The task for Al3Ir (R-3m) is to find the strain along [1-100] under uniaxial stress that brings its density to 7.53 g/cm³, within 0.01 g/cm³, using PBEsol calculations in Quantum ESPRESSO. Of all possible settings, only -2.4, -1.6, -0.8 and 0 % can be used in a run.

A first run is made at -2.4 % and gives 7.62 g/cm³. Result too high at this point. It is known that stretching a crystal usually lowers its density. Following that, -0.8 % was tried and gave 7.56 g/cm³. A straight line through the last two runs reaches the target near 0.00 %. The nearest available setting is 0 %, which gives 7.53 g/cm³. This meets the tolerance. Search finished.